### Target mean nearest-neighbour distance for PdTe (NiAs type): search over the strain along [0001] under uniaxial stress

Calculations with r2SCAN in the unnamed code are used to find at which strain along [0001] under uniaxial stress the mean nearest-neighbour distance of PdTe (NiAs type) comes to 2.804 Å, within 0.001 Å. Calculations can be done at -3.6, -2.4, -1.2 and 0 % only.

At 0 %, the first run gives 2.809 Å.
The value so far is too high. Since stretching a crystal usually moves its atoms apart, the next setting is -1.2 %. It gives 2.808 Å.
That moved toward the target but fell short. At -2.4 %, further on, the result is 2.804 Å.
At -2.4 %, the result of 2.804 Å lies within tolerance of the target. The search ends here.